Here the task is to find, among 11 crystals of space group Pmmn, a crystal whose formation energy is -2.933 eV/atom, with a tolerance of 0.100 eV/atom. Each candidate is calculated separately with SevenNet-l3i5, running SevenNet.

I start from the mean nearest-neighbour distance of the candidates, which is known from earlier calculations:

| candidate | mean nearest-neighbour distance (Å) |
|---|---|
| KTa3O8 | 1.9477 |
| Mg2Zn2OF6 | 1.9929 |
| HfNbC2 | 2.2697 |
| Ta2O5 | 1.9294 |
| Y4AlInN6 | 2.3161 |
| Ni3Pd | 2.5013 |
| MgTi2O5 | 1.8689 |
| NaTa3O8 | 1.9179 |
| Ca2Mg2OF6 | 2.1019 |
| CoPdSi2 | 2.3625 |
| LiTa3O8 | 1.8838 |

Earlier results tell me that, for crystals of space group Pmmn, the formation energy mostly follows the mean nearest-neighbour distance. This guides which candidate I try next.

To begin, I calculate HfNbC2 and obtain a formation energy of -0.805 eV/atom.

The result is too high. The next candidate should have a smaller mean nearest-neighbour distance, so I take LiTa3O8, with 1.8838 Å, and obtain -2.732 eV/atom.

That is too high, so I turn to a crystal with a smaller mean nearest-neighbour distance: MgTi2O5, at 1.8689 Å. It gives -2.864 eV/atom.

That is within the tolerance, so this is the crystal I was looking for.